From 11 crystals of space group R-3m that contain nitrogen, a crystal with a bulk modulus of 205.3 GPa, within 7.0 GPa, was sought. Each candidate was calculated individually with PET-OMat-S in UPET.

Values of the volume per atom from earlier calculations are given for all candidates in the table that follows.

<table>
<tr><th>candidate</th><th>volume per atom (Å³)</th></tr>
<tr><td>In2SeN</td><td>18.7</td></tr>
<tr><td>Hf5GeN8</td><td>12.9</td></tr>
<tr><td>Hf3Si3N8</td><td>11.0</td></tr>
<tr><td>Ca3LiMgB3N6</td><td>12.3</td></tr>
<tr><td>ZrTi4N5</td><td>10.1</td></tr>
<tr><td>ZrVN2</td><td>10.5</td></tr>
<tr><td>In2SN</td><td>17.5</td></tr>
<tr><td>Y3In2N5</td><td>14.0</td></tr>
<tr><td>Hf3Nb2N5</td><td>11.4</td></tr>
<tr><td>In2TeN</td><td>20.9</td></tr>
<tr><td>Sc3AlN4</td><td>10.8</td></tr>
</table>

Earlier results for crystals of space group R-3m that contain nitrogen had shown a tendency for those with a larger volume per atom to have a lower bulk modulus, and the search made use of this. The search began with Hf3Si3N8, which gave 230.5 GPa. Since the value exceeded the target, the next candidate had a larger volume per atom. This was Hf5GeN8 (12.9 Å³), which gave 203.2 GPa. The calculation for Hf5GeN8 gave 203.2 GPa, which met the target of 205.3 GPa.